Target: a heat capacity at 300 K of 18.94 J/(K·mol of atoms) for TiC (rock salt), within 0.07 J/(K·mol of atoms), set by share of Ti replaced by Hf. Runs use PBEsol in VASP. The choice of setting is restricted to 0, 25, 50, 75 and 100 %.

At 75 %, the first result is 18.77 J/(K·mol of atoms). This is too low, and one run does not show which way to go, so a second run follows at 25 %. It gives 17.89 J/(K·mol of atoms). The change went the wrong way. At 100 %, on the other side, the result is 18.95 J/(K·mol of atoms). The target 18.94 J/(K·mol of atoms) is met within the tolerance, which ends the search after three runs. Interpolated between runs, 18.94 J/(K·mol of atoms) corresponds to about 98.6 %.